A mean nearest-neighbour distance of 1.730 Å, within 0.020 Å, is sought among 13 crystals that contain oxygen, calculating the candidates one by one with SevenNet-l3i5 in SevenNet. The table gives the known mean atomic mass of each candidate.

| candidate | mean atomic mass (u) |
|---|---|
| SrSn2PbO6 (P-6m2) | 62.82 |
| LuScO3 (R-3c) | 53.58 |
| AlBiO4 (P3_121) | 49.99 |
| CuAsO (Pnma) | 51.49 |
| VAlO4 (P6_3mc) | 23.65 |
| LiInSi2O6 (C2/c) | 27.39 |
| Mg2CdO3 (P3m1) | 34.84 |
| PbTiO3 (R3m) | 60.61 |
| Mg4CdO5 (I4/mmm) | 28.96 |
| KMg2BO3F2 (R32) | 20.50 |
| KBiO3 (R-3c) | 59.21 |
| ZrSn2Pb3O9 (Amm2) | 72.95 |
| RbW2O6 (Fm-3m) | 61.02 |

Among crystals that contain oxygen, a higher mean atomic mass has mostly come with a larger mean nearest-neighbour distance in earlier results, which guides the selection.

The first candidate is LuScO3, with a mean nearest-neighbour distance of 2.024 Å.

Since the result lies above the target, the next candidate should have a lower mean atomic mass. The choice is LiInSi2O6 (27.39 u), giving 1.722 Å.

With this value inside the tolerance, the search is complete after two runs.